Calculations with PBE+D3(BJ), performed in GPAW, are used to determine the biaxial strain in the (0001) plane at which Mo4Te2Se5S (P3m1) attains a minimum direct gap of 0.87 eV, within 0.01 eV. The setting can take only the values -0.8, 0, +0.8 and +1.6 %, and no others are available for calculation.

The search begins at 0 %, where the result is 1.03 eV. Since the value is too high and its dependence on the setting is not yet known, a further run is made at -0.8 %. It gives 1.12 eV.

Drawing a straight line through the two latest results gives about +1.42 % for the target. The run is made at +1.6 %, the nearest available setting, and yields 0.87 eV. As this is within the tolerance of the target value, no further runs were made. The search required three runs.

All calculations described above are summarized below in chronological order.

```
strain (%)  minimum direct gap (eV)
0                              1.03
-0.8                           1.12
1.6                            0.87
```